Finding the share of Te replaced by Se that gives Te (Pm-3m) a chosen density

We want to know at which share of Te replaced by Se the density of Te (Pm-3m) comes to 6.07 g/cm³, allowing a deviation of 0.04 g/cm³. Calculations with PBEsol in Quantum ESPRESSO give the answer. Keep in mind that the settings are fixed in advance. Only 0, 37.5, 62.5, 87.5 and 100 % can be used.

The first run, at 62.5 %, gives 6.42 g/cm³.

The value is above the target. With only one run, the direction is not yet known, so we try 100 % next, which gives 6.07 g/cm³.

With this result close enough to 6.07 g/cm³, the search ends after two runs.